For Ga8SbP7 (Cm), the aim is to find the share of Ga replaced by Al at which the formation energy comes to −0.4577 eV/atom within 0.0090 eV/atom. Calculations with PBE, carried out in VASP, settle the matter. It should be kept in mind that the available settings are restricted to 0, 12.5, 62.5, 75 and 100 %, and no calculation can be performed between or beyond them.

The search opens with a run at 12.5 %, which gives −0.3636 eV/atom. As the result is too high and one run is not enough to tell the direction, we try 62.5 % next, which gives −0.4563 eV/atom. The result falls within the tolerance of the target, and the search is complete after two runs.